### Looking through crystals that contain copper for the right formation energy

We had 14 crystals that contain copper and wanted one with a formation energy of 0.369 eV/atom, give or take 0.080 eV/atom. Each candidate took its own r2SCAN calculation in VASP 6.6.1, one after the other.

Here is the mean nearest-neighbour distance for each candidate, as known from earlier calculations.

| candidate | mean nearest-neighbour distance (Å) |
|---|---|
| Fe2NiCu4Pt (Amm2) | 2.51 |
| Ba2MnCu2Se2O2 (I4/mmm) | 2.44 |
| CdCu2SiSe4 (I-42m) | 2.38 |
| Cu7W (Fm-3m) | 2.59 |
| Ti3Cu7Mo3 (R3m) | 2.51 |
| Cu3SbS4 (Pmm2) | 2.29 |
| Mg2ScCuS4 (I-42m) | 2.38 |
| Al2CuPt (P4mm) | 2.58 |
| Ti2Cr2CuAgS8 (Imm2) | 2.36 |
| In3CuSb2Te2 (P-4m2) | 2.74 |
| CuBiCl4 (R-3m) | 2.42 |
| CuAgSn2 (P3m1) | 2.75 |
| CoCu3 (P6_3/mmc) | 2.52 |
| Ca2CuCl2O2 (I4/mmm) | 2.32 |

The choice was guided by earlier results for crystals that contain copper, where those with a larger mean nearest-neighbour distance mostly also had a higher formation energy.

We picked Ti2Cr2CuAgS8 to start with, and it came out at -1.104 eV/atom.

That was too low, so the next crystal had a larger mean nearest-neighbour distance. It was Cu7W, with 2.59 Å, and it gave 0.362 eV/atom.

This was the crystal we wanted, so we stopped there.